### A target Debye temperature among crystals of space group Pmm2

Our target is a Debye temperature of 560.25 K, within 10.00 K, among 14 crystals of space group Pmm2. The Debye temperature is calculated one crystal at a time with PET-OMAD-S in UPET.

For reference, these are the volumes per atom of the candidates from earlier calculations.

```
candidate    volume per atom (Å³)
TiCu6W                       12.4
GaInSbN                      20.9
Ti2WMoCN                     12.2
Ta2WMoP4                     14.8
HfTi3Si2Ge2                  15.7
Ta5WN6                       10.5
GaCu6Pb                      13.4
MgZn5Te6                     28.8
In2SbAs                      31.3
In6Sb3AsP2                   30.2
AlTlAsP                      24.8
TaVN2                         9.6
Ta5NbN6                      10.6
ZrNb3Si4                     16.2
```

The choice is guided by earlier results for crystals of space group Pmm2, in which those with a larger volume per atom mostly have a lower Debye temperature. Starting with Ti2WMoCN, we get 455.11 K. Since the result is below the target, we pick TaVN2, with a smaller volume per atom of 9.6 Å³. Result: 676.91 K. A linear estimate from the last two results points to a volume per atom of roughly 11.0 Å³. The closest remaining candidate is Ta5NbN6, at 10.6 Å³, which gives 564.37 K. This crystal meets the target, and we stop after three runs.